Searching crystals that contain tantalum for a given band gap

Which of these 10 crystals that contain tantalum has a band gap of 0.44 eV? We accept anything within 0.10 eV and check candidates one by one with PBEsol calculations in VASP. The table below lists the mean nearest-neighbour distance for each candidate, taken from earlier calculations.

```
candidate           mean nearest-neighbour distance (Å)
TiTaSi4 (P2/c)                                    2.522
Li2TaNbO6 (Fm-3m)                                 2.125
LaTa2AgO7 (P4/mmm)                                2.097
Ca2TaBiO6 (I4/m)                                  2.109
TiTaNb2N4 (R-3m)                                  2.153
Sr2TaAlO6 (P4/mcc)                                2.086
TaNbN2 (Pc)                                       2.203
KNaTa2S6 (P4/mmm)                                 2.593
Ta2Hg2O7 (Fd-3m)                                  2.054
TaNb4N5 (C2/m)                                    2.155
```

Among crystals that contain tantalum, earlier results show that a larger mean nearest-neighbour distance mostly comes with a smaller band gap. This guides which candidate we try next. Our first choice is Sr2TaAlO6, and we get 2.75 eV. The result exceeds the target, so a larger mean nearest-neighbour distance is needed. TiTaSi4 has 2.522 Å and gives 0.00 eV. This is below the target. The next crystal is TaNbN2, whose mean nearest-neighbour distance of 2.203 Å is smaller. It gives 0.48 eV. The answer is TaNbN2, with 0.48 eV, found after three runs.